## Tuning the strain normal to the plane of LaYHf2O7 (Imma) by biaxial strain in the (100) plane

At what biaxial strain in the (100) plane does LaYHf2O7 (Imma) have a strain normal to the plane of 0.33 %, to within 0.08 %? I find out with calculations in VASP 6.6.1, using PBEsol. I can only run calculations at the following settings: -1, -0.5, +0.5 and +1 %.

The first run, at -1 %, gives 0.78 %.

With the value too high at this point, I use the fact that a crystal that is stretched in a plane usually gets thinner across it. Accordingly I run +0.5 % next, which gives -0.39 %.

The linear estimate through the last two points is -0.42 %. Taking the nearest available setting, -0.5 %, I obtain 0.38 %.

This is within the tolerance, so I stop here.